Protocol: setting the band gap of BN (zinc blende) through the share of B replaced by In

At which share of B replaced by In does the band gap of BN (zinc blende) reach 1.16 eV, within 0.20 eV? This is answered by calculations with r2SCAN in VASP. Before these calculations, the crystal structures had been relaxed with PBEsol. The possible settings for a run are limited to 0, 25, 50 and 100 %, so the answer has to be found among these values.

The first run, at 0 %, gives 4.98 eV. The value obtained at the extreme setting used first is too high. This leaves only the settings on one side to be examined, beginning with 25 %, for which the calculation gives 3.88 eV. The last two runs, joined by a straight line, point to roughly 87 %. The closest setting that can be used is 100 %, and it yields 0.00 eV. The target lies between the results at 25 % and 100 %, so the next run is at 50 %, between the two. It gives 1.12 eV. That is within the tolerance, and no further run is needed. If the runs are interpolated, the setting for exactly 1.16 eV comes out at roughly 49.6 %.